Identification of a crystal with a prescribed maximum zone-centre phonon frequency without LO shift among crystals of space group P3m1 that contain copper

A maximum zone-centre phonon frequency without LO shift of 269.49 cm⁻¹, within 2.00 cm⁻¹, is sought among 10 crystals of space group P3m1 that contain copper. For this purpose, the candidates are calculated individually with LAMMPS at the EAM level.

Values of mean nearest-neighbour distance from earlier calculations are given below for all candidates.

| candidate | mean nearest-neighbour distance (Å) |
|---|---|
| Al3CuPt | 2.534 |
| CoCuPt | 2.545 |
| Co9Cu5 | 2.508 |
| Co5CuAg6 | 2.635 |
| AlCuAg2 | 2.740 |
| TiCuAg2 | 2.766 |
| Al3Cu4Ag3 | 2.690 |
| NiCuPt | 2.526 |
| CoNi2Cu | 2.502 |
| NiCu3Pt | 2.390 |

The choice of the next candidate was guided by earlier results for crystals of space group P3m1 that contain copper, according to which the maximum zone-centre phonon frequency without LO shift mostly falls as the mean nearest-neighbour distance rises.

1. A first calculation is performed for Co9Cu5 and yields a maximum zone-centre phonon frequency without LO shift of 306.24 cm⁻¹.
2. A crystal with a larger mean nearest-neighbour distance is required because the result lies above the target. Al3Cu4Ag3, with a mean nearest-neighbour distance of 2.690 Å, is calculated next and gives 278.36 cm⁻¹.
3. From a linear estimate, a mean nearest-neighbour distance of about 2.748 Å is expected to give the target. The calculation is therefore performed for AlCuAg2 (2.740 Å), the closest remaining candidate, giving 260.51 cm⁻¹.

The search for a crystal with 269.49 cm⁻¹ was ended after three runs. The results indicate that such a crystal should have a mean nearest-neighbour distance between 2.690 Å and 2.740 Å, yet the untried candidates all lie outside this range. The closest result is that of Al3Cu4Ag3, 278.36 cm⁻¹.